Here the task is to pick, out of 10 crystals of the CsCl type, one whose density of states near the Fermi level is 1.163 states/eV per atom, within 0.070 states/eV per atom. Each candidate is run separately with LDA in ABINIT. For the structures themselves, a prior relaxation with PBE was used. The mean atomic mass is already known for every candidate, as listed below.

| candidate | mean atomic mass (u) |
|---|---|
| AlRu | 64.0 |
| ZrCo | 75.1 |
| ZrRh | 97.1 |
| AlCu | 45.3 |
| TiRu | 74.5 |
| IrRu | 146.6 |
| TaRu | 141.0 |
| NaIn | 68.9 |
| ZrPd | 98.8 |
| ZrTi | 69.5 |

To pick the next candidate, it helps that earlier results for crystals of the CsCl type show the density of states near the Fermi level mostly rising with the mean atomic mass: a higher mean atomic mass tends to mean a higher density of states near the Fermi level. The first candidate is AlCu, and its density of states near the Fermi level comes out as 0.347 states/eV per atom. That is too low, so a crystal with a higher mean atomic mass comes next: ZrCo, whose mean atomic mass is 75.1 u. It gives 1.161 states/eV per atom. It falls within the tolerance, so the crystal has been found.